# Data on HgSe (zinc blende): volume per atom versus biaxial strain in the (001) plane

This section follows a search for the biaxial strain in the (001) plane that brings the volume per atom of HgSe (zinc blende) to 29.83 Å³, with a tolerance of 0.02 Å³, based on PBEsol runs in CP2K. Runs are available at 0, +1.5, +3 and +4.5 % and at no other settings, which means the setting in question can only be one of these.

The initial run is made at 0 % and gives 29.39 Å³. It is known that stretching a crystal usually gives it more volume. With the current value too low, this pointed the search toward +3 %, and the run there gave 29.72 Å³. A linear estimate from the last two results places the target near +4.0 %. The closest setting available is +4.5 %, where the value is 29.82 Å³. That is close enough to 29.83 Å³ to fall within the tolerance, and no further runs were needed.